The biaxial strain in the (0001) plane is sought at which the density of states near the Fermi level of Co7Rh3 (P3m1) comes to 1.138 states/eV per atom (tolerance 0.004 states/eV per atom). Method: PBEsol in VASP 6.6.1. The calculations can be run at -2, -1, 0, +1 and +2 % and at no other setting.

At 0 %: 1.066 states/eV per atom. Too low, so a probe at −1 % follows and gives 1.051 states/eV per atom. The last step led away from the target. The other side, at +1 %, gives 1.094 states/eV per atom. Drawing a straight line through the last two results gives roughly +3.0 %. The closest setting, +2 %, yields 1.136 states/eV per atom. +2 % meets the target with 1.136 states/eV per atom. Total: four runs.